Which of the crystals of space group P3m1 has the wanted transverse speed of sound

This entry searches 13 crystals of space group P3m1 for one with a transverse speed of sound of 1.9 km/s, allowing 0.1 km/s. I calculate candidates in turn with LDA, using VASP 6.6.1.

For each candidate, the table below lists the mean nearest-neighbour distance from earlier calculations.

```
candidate   mean nearest-neighbour distance (Å)
Sc2Al3GaN6                                 2.08
Al2GaSbAs2                                 2.47
B6Sb5As                                    2.20
Al2SbAs                                    2.52
Ga2InN3                                    1.97
Ga3As2P                                    2.38
Cd6SeS5                                    2.51
MgZn2CdO4                                  1.97
Al2CS                                      2.02
AlGa2N3                                    1.91
Pb3TeSeS                                   3.01
Y2Al3GaN6                                  2.13
Zn2TeSe                                    2.47
```

For crystals of space group P3m1, those whose mean nearest-neighbour distance is larger have mostly had a transverse speed of sound that is lower, according to earlier results. That guides which candidate comes next.

Starting with B6Sb5As, the transverse speed of sound is 3.9 km/s. The result is above the target. I turn to a crystal with a larger mean nearest-neighbour distance, Al2SbAs (2.52 Å), which gives 2.8 km/s. Too high, so I pick Pb3TeSeS, whose mean nearest-neighbour distance is larger at 3.01 Å. Its result is 1.9 km/s. That matches the target of 1.9 km/s, and the search stops after three runs.